Searching crystals of space group Cm for a given Young's modulus

For 8 crystals of space group Cm I look for a Young's modulus of 108.1 GPa, allowing 5.0 GPa. The Young's modulus is calculated in MACE with MACE-MPA-0, one candidate after another. The following table collects the mean nearest-neighbour distances of the candidates, taken from earlier calculations.

```
candidate       mean nearest-neighbour distance (Å)
Ga4SbAsP2                                     2.429
B4SbAsP2                                      2.028
AlGa2In2Sb3As2                                2.589
Al4SbAsP2                                     2.423
In3SbAs2                                      2.710
Al2Ga3AsP4                                    2.389
ZnAlGa3CdO8                                   1.926
Zn2CdHgS4                                     2.412
```

I choose candidates with the help of earlier results for crystals of space group Cm: in these, the mean nearest-neighbour distance and the Young's modulus mostly move in opposite directions, so a larger mean nearest-neighbour distance points to a lower Young's modulus.

For Zn2CdHgS4, the first candidate, the result is 56.4 GPa. The result stays under the target, so the next candidate should have a smaller mean nearest-neighbour distance. For B4SbAsP2, with 2.028 Å, I get 176.9 GPa. That is too high, so I turn to a crystal with a larger mean nearest-neighbour distance: Al2Ga3AsP4, whose mean nearest-neighbour distance is 2.389 Å. It gives 109.5 GPa. So this is the crystal the search was meant to find.